### Search among crystals that contain magnesium for a crystal with a specified Young's modulus

To identify a crystal with a Young's modulus of 46 GPa (tolerance 8 GPa) among 13 crystals that contain magnesium, PBE calculations were run in GPAW 26.7.0 for one candidate at a time. For each candidate, the volume per atom was already available from earlier calculations and is listed here.

| candidate | structure | volume per atom (Å³) |
|---|---|---|
| Mg3ZnO4 | Pm-3m | 9.759 |
| Mg3Pd | Cu3Au type | 18.543 |
| MgTiSe3 | R-3 | 22.570 |
| Mg4SiGe | P4/mmm | 21.730 |
| LiMg2Zn | Heusler | 18.167 |
| LiMg2Ag | Heusler | 18.619 |
| MgZn2SeS2 | P3m1 | 22.253 |
| Mg4PI5 | P-62m | 35.884 |
| MgSe | zinc blende | 26.883 |
| LiMgHgPd | F-43m | 17.364 |
| SrMgS2 | R-3m | 22.543 |
| MgSnN2 | P3m1 | 14.387 |
| MgSiO3 | R3c | 8.708 |

For crystals that contain magnesium, previous results indicated that a larger volume per atom was mostly accompanied by a lower Young's modulus. This trend was used to choose the next candidate.

The initial candidate, MgSiO3, gave a Young's modulus of 338 GPa. Since the value exceeded the target, the next candidate had a larger volume per atom. This was Mg4PI5 (35.884 Å³), which gave 21 GPa. Since the value fell short of the target, the next candidate had a smaller volume per atom. This was MgSe (26.883 Å³), which gave 43 GPa. This value agreed with the target of 46 GPa within the tolerance, and the crystal was taken as the one sought.